We look among 15 crystals that contain indium for one with an elastic constant C11 of 422 GPa, within 10 GPa. The candidates are calculated one after the other with r2SCAN, using the unnamed code.

Earlier calculations give the formation energy for every candidate, as set out in the following table.

| candidate | structure | formation energy (eV/atom) |
|---|---|---|
| GaInAs2 | P-4m2 | -0.4014 |
| ScAlGaInO6 | R3 | -2.6965 |
| Ba2InOsO6 | Fm-3m | -2.2242 |
| InCuO2 | R-3m | -1.3282 |
| InN | zinc blende | -0.0849 |
| YIn2N3 | P-3m1 | -0.6118 |
| In3Sb2P | I-4m2 | -0.2251 |
| In4Sb3P | P-43m | -0.2414 |
| Sc5InN6 | P-3m1 | -1.8037 |
| Mg3ZnIn2 | P-62m | -0.0406 |
| AlGa2In3N6 | P3m1 | -0.4366 |
| MgGaInO4 | R3m | -2.2518 |
| MnGaInTe4 | I-4 | -0.4941 |
| YIn3N4 | Pm-3m | -0.4068 |
| Ti2InB | P6_3/mmc | -0.4619 |

Within crystals that contain indium, earlier calculations suggest that a higher formation energy usually comes with a lower elastic constant C11. That tendency guides which candidate is tried next. The search begins with AlGa2In3N6, for which the calculation gives 266 GPa. That is too low, so the next candidate is a crystal with a lower formation energy: Sc5InN6, whose formation energy is -1.8037 eV/atom. It gives 428 GPa. That matches the target, 422 GPa, and the search ends here.